I want to know at which shear strain between [0001] and [11-20] the mean nearest-neighbour distance of AuSn (NiAs type) comes to 2.842 Å, within 0.001 Å. To find out, I run PET-OMat-S calculations in UPET 0.3.1. The settings at which I am able to carry out runs are 0, +1.5, +3 and +4.5 %.

My first run is at 0 %. The result is 2.858 Å. My first run used a setting at the end of the range, and its value came out too high. Only settings on one side remain, so I try +3 % next, which gives 2.842 Å. This result lies within the tolerance of the target value, so no further run is needed.